**Selection of a crystal by ionisation energy from sheets that contain iodine**

Among 13 sheets that contain iodine, the search looks for an ionisation energy of 5.88 eV, allowing 0.09 eV. Each candidate is calculated separately with PBE0@PBE in GPAW 26.7.0. The geometries had been relaxed with PBEsol before the present calculations. Previous calculations provide the following band gap for the candidates.

| candidate | band gap (eV) |
|---|---|
| TaNbSe2S2I4 | 2.91 |
| LiIO4 | 5.55 |
| NbSeSI2 | 2.92 |
| InI3 | 3.45 |
| TaSeSI2 | 2.85 |
| PbI2 | 3.93 |
| CdI2 | 4.16 |
| NaInI4 | 3.12 |
| SrIF | 6.46 |
| CaHI | 5.79 |
| BaSrI2F2 | 6.28 |
| NaAlI4 | 3.41 |
| BaIF | 6.15 |

The choice of the next candidate follows a trend from earlier results for sheets that contain iodine: where the band gap is larger, the ionisation energy is mostly higher as well.

For NaInI4, the first candidate, the ionisation energy is 7.31 eV. This is too high, so the next candidate has a smaller band gap: TaSeSI2, with 2.85 eV. It gives 5.70 eV. Linear estimate from the last two results: a band gap of about 2.88 eV. The closest remaining candidate is TaNbSe2S2I4, at 2.91 eV. Result: 5.78 eV. Since the value is below the target, the search moves to a larger band gap. NbSeSI2, at 2.92 eV, yields 5.86 eV. The crystal meets the criterion, so no further candidate is needed. Total: four runs.